# Which of the sheets that contain indium has the wanted ionisation energy

We look among 10 sheets that contain indium for one whose ionisation energy is 5.043 eV, to within 0.040 eV. Each candidate is calculated separately with PBE+D3(BJ) in GPAW 26.7.0.

For every candidate, the mean nearest-neighbour distance is available from earlier calculations. They are listed below.

```
candidate,form,mean nearest-neighbour distance (Å)
Ga3InSe2S2,2 layers,2.42
GaIn3Se4,2 layers,2.59
In2SeS,3 layers,2.59
InSbTe2Se,2 layers,2.92
InBrO,2 layers,2.33
InSe,4 layers,2.68
In2NCl,2 layers,2.20
In3Se2S,single layer,2.59
InTe,2 layers,2.82
In4Se3S,2 layers,2.61
```

Earlier results on sheets that contain indium link the two properties. Where the mean nearest-neighbour distance is larger, the ionisation energy is mostly lower, and this guides which candidate to try.

Starting with In2NCl, we get an ionisation energy of 5.789 eV. Above target. Next is Ga3InSe2S2, with a larger mean nearest-neighbour distance of 2.42 Å. Result: 5.699 eV. Since that is too high, we pick a crystal with a larger mean nearest-neighbour distance, namely InSe at 2.68 Å. It gives 5.431 eV. The result is above the target, so we move to a larger mean nearest-neighbour distance. InTe has 2.82 Å and gives 5.058 eV. That settles it. This crystal is the one looked for.